This search covers 12 crystals of three elements. The target is a mean nearest-neighbour distance of 1.85 Å, within 0.03 Å, calculated with PBE in the unnamed code for one candidate at a time.

The following table lists the mean atomic mass of each candidate, which is already known.

```
candidate  structure  mean atomic mass (u)
MgCu6O4       P6_3mc                    43
Ta5NbC3           Cm                   115
Sc3Ga5N8        P3m1                    37
ScBN2             Cm                    21
Al3As2P        I-4m2                    44
In3SbAs2          Pm                   103
AlGa3Co4       Im-3m                    59
Nb4W2C3         C2/m                    86
Ti3NiSi4        Pmm2                    39
Ag2PtF6        P-3m1                    58
ZrWSi          P-62m                   101
TiWN2           R-3m                    65
```

Earlier results for crystals of three elements show that those with a higher mean atomic mass mostly have a larger mean nearest-neighbour distance. This guides the choice of candidates.

The search begins with Al3As2P. Its mean nearest-neighbour distance is calculated as 2.44 Å. The result exceeds the target, so the search turns to a lower mean atomic mass. With ScBN2, whose mean atomic mass is 21 u, the value is 1.71 Å. This is too low, so a crystal with a higher mean atomic mass is taken next: Sc3Ga5N8, whose mean atomic mass is 37 u. It gives 2.00 Å. Status: no match. Wanted mean atomic mass: between 21 u and 37 u, as inferred from the results so far and the search rule. Untried candidates in that range: none. Closest result: ScBN2, 1.71 Å.